For Sr2InCdHg4 (R-3m), the strain along [1-100] under uniaxial stress required to bring the volume per atom to 25.258 Å³, within 0.008 Å³, was established by a series of PBEsol calculations with VASP. No runs are possible at settings other than -0.8, 0, +0.8 and +1.6 %.

A value of 25.312 Å³ resulted from the initial run at 0 %. The value obtained so far was too high. Since stretching a crystal usually gives it more volume, the search moved to -0.8 %, which gave 25.261 Å³. This result agrees with the target within the tolerance, so that no further runs were required.